For AlGa3P2N2 (P3m1), we seek the biaxial strain in the (11-20) plane giving a strain normal to the plane of 0.9 %, with a tolerance of 0.2 %, from PBEsol calculations carried out in VASP. Calculations are available only at -2, -1, +1 and +2 %.

At -2 %, the first calculation yields 1.7 %. It is known that a crystal that is stretched in a plane usually gets thinner across it. As the result was too high, the search moved to -1 % and obtained 0.9 %. The result meets the target of 0.9 % within the tolerance, ending the search after two runs.